In this exercise, we search 10 crystals of space group Pmm2 for one with a product of resistivity and mean free path of 14.631 ×10⁻¹⁶ Ω m², to within 0.200 ×10⁻¹⁶ Ω m². Each candidate is calculated separately with PBEsol in VASP.

From earlier calculations we already know the Fermi velocity of every candidate. Here they are:

```
candidate  mean Fermi velocity (×10⁵ m/s)
CoRhRu2                               3.4
Co2AgIr                               2.5
Ag3Au                                11.4
NiIrSi2                               5.4
AgPtMo2                               3.8
CoNiRu2                               2.7
TaWC2                                 3.7
FeCoNiPt                              2.8
CoCu3                                 2.9
PtRuW2                                4.3
```

Earlier results tell us something useful here: among crystals of space group Pmm2, the product of resistivity and mean free path is mostly larger when the Fermi velocity is higher. The choice of candidates follows this trend.

1. First we calculate Co2AgIr and obtain 8.922 ×10⁻¹⁶ Ω m².
2. Since we are below the target, we move to a higher Fermi velocity and try NiIrSi2, with a Fermi velocity of 5.4 ×10⁵ m/s. This gives 14.630 ×10⁻¹⁶ Ω m².

We are within the tolerance now, so the search stops here with this crystal after two runs.